At what biaxial strain in the (0001) plane does the mean nearest-neighbour distance of GaN (wurtzite) reach 1.9578 Å, to within 0.0010 Å? In this example we answer that question with PBEsol calculations in Quantum ESPRESSO 7.5. You cannot pick any setting you like, though. A run can be carried out at -0.75, 0, +0.75 and +1.5 % only.

Our first calculation is at 0 %. The result is 1.9458 Å. At the moment the value is too low. It helps to recall that stretching a crystal usually moves its atoms apart. Following this, we choose +0.75 %, and the result is 1.9548 Å. We moved in the right direction, but not by enough. The next run is further on, at +1.5 %, and gives 1.9574 Å. The result is close enough to the target value of 1.9578 Å, so no further runs are needed.